A search of crystals of four elements for a given band gap

The target is a band gap of 5.6 eV, within 0.2 eV, among 16 crystals of four elements. Calculations with PBE0@PBE in GPAW were done for one candidate at a time. The geometries come from an earlier relaxation with PBEsol.

The following table lists the known mean atomic mass of each candidate.

```
candidate    structure  mean atomic mass (u)
Li2AlInS4          I-4                  35.5
Sr2ZrHfO6         Pmm2                  54.1
MgZn2Te2Se        Imm2                  81.5
LiNbZnO4        P4_122                  32.7
GaIn2BP4            Pm                  54.3
AlGa2AsP2        I-4m2                  50.5
ZnCd5Se4S2        P3m1                  84.0
AlGaB2N4          P3m1                  21.8
CsRbSnF6          P3m1                  50.1
MgZnHgTe3         C222                 112.2
Cd5HgSe4S2        P3m1                  95.2
Mg7HgTe2Se6       Amm2                  68.7
Mg2ZnHgS4           Cm                  55.4
Zn4TeSe2S         Pmm2                  72.4
Lu2AlGaO6           R3                  54.3
Cd8Te3Se4S         R3m                 101.9
```

For crystals of four elements, earlier results suggest that a higher mean atomic mass usually goes with a smaller band gap. This trend helped to decide which candidate to try next.

I began with Cd5HgSe4S2, which gives 1.7 eV. The value is below the target, so the next candidate has a lower mean atomic mass. This is AlGa2AsP2 (50.5 u), which gives 2.7 eV. The result falls short of the target, so AlGaB2N4 was chosen for its lower mean atomic mass (21.8 u). It gives 5.6 eV. This lies close enough to the target of 5.6 eV, so the search ended with this crystal after three runs.